The question considered here is which of 8 crystals that contain zirconium has a volume per atom of 19.403 Å³, within 0.200 Å³. The volume per atom is calculated for one candidate at a time with HISS+SOC in the unnamed plane-wave code. Known in advance for all candidates is the mean atomic mass, as listed here:

| candidate | mean atomic mass (u) |
|---|---|
| Zr3Te2Se (Cmcm) | 101.31 |
| ZrNiSi2 (Pmn2_1) | 51.52 |
| ZrS2 (Pca2_1) | 51.78 |
| ZrTe (NiAs type) | 109.41 |
| Zr2TeSe (Amm2) | 97.25 |
| ZrSi2 (Cmcm) | 49.13 |
| ZrSe (NiAs type) | 85.10 |
| ZrGe2 (Cmcm) | 78.83 |

Among crystals that contain zirconium, a higher mean atomic mass has generally gone together with a larger volume per atom in earlier results, and the search makes use of this. Starting with ZrNiSi2, one obtains a volume per atom of 14.030 Å³. Since the value is too low, Zr2TeSe is calculated next, its mean atomic mass (97.25 u) being higher. The result is 21.566 Å³. On a linear estimate from the two most recent results, the target corresponds to a mean atomic mass near 84.12 u. The closest remaining candidate is ZrSe, at 85.10 u. Its result is 19.503 Å³. The search thus ends with this crystal, whose value matches the target of 19.403 Å³ within the tolerance.